At which pressure does In5SbP2N2 (R3m) have a volume per atom of 22.39 Å³, to within 0.06 Å³? We address this with r2SCAN calculations in VASP 6.6.1. Only the settings 0, 1, 2, 3 and 4 GPa were available for the runs.

We begin at 0 GPa. The result is 22.96 Å³.

The value obtained so far is too high. Since pressure lowers the volume per atom, the search moves to 2 GPa. This run gives 22.37 Å³.

The search stops here. The setting 2 GPa yields 22.37 Å³, meeting the target after two runs.

By interpolation, the setting for exactly 22.39 Å³ is about 1.93 GPa.